## Finding a crystal with a given density among crystals that contain carbon

We want a crystal with a density of 6.269 g/cm³, to within 0.200 g/cm³, from a list of 11 crystals that contain carbon. The calculations, with MACE-MPA-0 in MACE 0.3.16, go one candidate at a time. We already know the mean atomic mass of all candidates. The table lists it.

```
candidate	structure	mean atomic mass (u)
TaNb3C4	Imm2	63.46
Ti4Al2CN	P-3m1	33.93
Hf2Al3C2N3	Imm2	50.40
Si3Sn2C5	Cm	38.17
HfSi2SnC2	P3m1	62.90
Zr6GeSnC6	R3m	57.91
Hf2SiC	R-3m	99.27
VCrCN	Cm	32.24
Si6GeSn2C7	Imm2	35.16
YRe2GeC	Cmcm	109.19
Si3Ge2PbC6	P31m	42.40
```

Earlier results for crystals that contain carbon show that those with a higher mean atomic mass mostly have a higher density as well. This trend guides the choice among the candidates. The calculation for Hf2SiC, the first candidate, gives 10.578 g/cm³. To bring the value down toward the target, we take Zr6GeSnC6, with a lower mean atomic mass of 57.91 u. Its result is 5.455 g/cm³. Joining the last two results with a straight line points to a mean atomic mass near 64.48 u. The closest remaining candidate is TaNb3C4, at 63.46 u, which yields 8.963 g/cm³. Following a straight line through the latest pair of results gives a mean atomic mass of about 59.20 u. At 62.90 u, HfSi2SnC2 is the closest candidate left, and it gives 6.435 g/cm³. The value now falls within the accepted range around the target, so this is the crystal the search was after.